The question is at which strain along [0001] under uniaxial stress the volume per atom of GaAs (wurtzite) reaches 22.67 Å³, within 0.03 Å³, and PBEsol calculations in VASP are used to find it. The calculations can only be done at 0, +1.2, +2.4 and +3.6 %, not at values in between.

At +2.4 %, the first result is 23.04 Å³. The value so far is too high, and since stretching a crystal usually gives it more volume, the next setting to try is 0 %, which gives 22.66 Å³. The result is within the tolerance, which ends the search after two runs.